# A search among crystals of space group R-3m for a chosen band gap

I searched 9 crystals of space group R-3m for a band gap of 3.258 eV, allowing 0.200 eV. The calculations were made with AM05 in ABINIT, one candidate after another. Before these calculations, the structures were relaxed with PBEsol.

The known values of mean atomic mass for the candidates are these:

| candidate | mean atomic mass (u) |
|---|---|
| Na2BrF | 36 |
| ZrTaC2 | 74 |
| Na2IF | 48 |
| ZrHfC2 | 73 |
| LiAlO2 | 16 |
| Al3NO3 | 20 |
| NaTaN2 | 58 |
| Na2ClF | 25 |
| NbW4 | 166 |

Earlier results for crystals of space group R-3m show that those with a higher mean atomic mass mostly have a smaller band gap. I used this to guide the choice of candidates.

For ZrHfC2, the first candidate, the result was 0.000 eV.

That is too low, so I took a crystal with a lower mean atomic mass next: LiAlO2, with a mean atomic mass of 16 u. It gave 6.402 eV.

A straight line through the last two results puts the target at a mean atomic mass of about 44 u. Of the candidates left, Na2IF comes nearest, at 48 u, and it gave 1.918 eV.

From a linear estimate through the last two results, a mean atomic mass of about 38 u would be needed. The nearest candidate left was Na2BrF, at 36 u, giving 3.187 eV.

That result identifies the crystal I was looking for, and no further candidates were examined.